Finding a target minimum direct gap among crystals of space group R3m

Among 8 crystals of space group R3m, I searched for the one whose minimum direct gap is 0.548 eV, with a tolerance of 0.100 eV. I calculated the minimum direct gap for each candidate in turn using PBEsol in Quantum ESPRESSO. The crystal structures used here had already been relaxed with PBE. I started from the known mean atomic mass of the candidates, listed below.

| candidate | mean atomic mass (u) |
|---|---|
| BaTiO3 | 46.64 |
| GaAlP2 | 39.66 |
| KIO3 | 42.80 |
| KClO3 | 24.51 |
| KBrO3 | 33.40 |
| ZnCdTe2 | 108.25 |
| GaAlN2 | 31.18 |
| Ga3Sb2P5 | 60.76 |

Earlier results for crystals of space group R3m show that those with a higher mean atomic mass mostly have a smaller minimum direct gap. I used this to guide my choice. I started with KClO3, which gave 5.160 eV. The value was too high. I therefore picked ZnCdTe2, with a higher mean atomic mass of 108.25 u, and got 0.532 eV. This crystal is the one I was looking for, so the search ended there.